### Locating a prescribed minimum direct gap among crystals that contain lanthanum

Task: among 9 crystals that contain lanthanum, find one with a minimum direct gap of 1.16 eV (tolerance 0.10 eV). Method: PBE, in the unnamed plane-wave code, one candidate per run.

The table lists the formation energy of each candidate as obtained in earlier calculations.

| candidate | structure | formation energy (eV/atom) |
|---|---|---|
| Ba2LaTaO6 | R-3 | -3.0921 |
| NaLaHf2O6 | Cmmm | -3.1774 |
| La2BeSb2Te | P-6m2 | -0.6115 |
| LaAl2BiO6 | P-3m1 | -2.4642 |
| LaAlO3 | I4/mcm | -3.2735 |
| LaAl2BiO6 | R32 | -2.6490 |
| KLaHf2O6 | Pmm2 | -3.2257 |
| LaScAl2O6 | P-3m1 | -3.0679 |
| LaInCu2O4 | C2/m | -1.6577 |

The choice is guided by earlier results for crystals that contain lanthanum, in which those with a higher formation energy mostly have a smaller minimum direct gap.

First, KLaHf2O6. Result: 3.79 eV.

Too high. Next candidate, higher in formation energy: La2BeSb2Te (-0.6115 eV/atom), with 0.91 eV.

Since the last result is too low, the next candidate has a lower formation energy: LaInCu2O4, at -1.6577 eV/atom, giving 1.18 eV.

The result matches the target 1.16 eV, so this is the crystal looked for. The search stops after three runs.